Picking a crystal from single layers by its work function

Which of 9 single layers has a work function of 5.07 eV, within 0.04 eV? We calculate the work function one candidate at a time with PBEsol in VASP 6.6.1. For each candidate, the mean nearest-neighbour distance from earlier calculations is listed here.

| candidate | mean nearest-neighbour distance (Å) |
|---|---|
| Ti2MoS6 | 2.39 |
| Zr2TeSeS2 | 2.62 |
| Ga2Te2Se | 2.66 |
| ZrNbTe2S2 | 2.59 |
| TaNbS4 | 2.45 |
| TiTeSe | 2.60 |
| Zr2Hf2Te3Se3S2 | 2.66 |
| HfMoS4 | 2.43 |
| TaWMo2Se8 | 2.53 |

We choose candidates with one rule in mind: in earlier results for single layers, those with a larger mean nearest-neighbour distance mostly had a smaller work function. For HfMoS4, the first crystal calculated, the work function is 6.17 eV. The value is above the target. A larger mean nearest-neighbour distance is therefore sought, and Zr2Hf2Te3Se3S2 (2.66 Å) is calculated next, giving 5.10 eV. This is the crystal we were looking for, so the search ends here.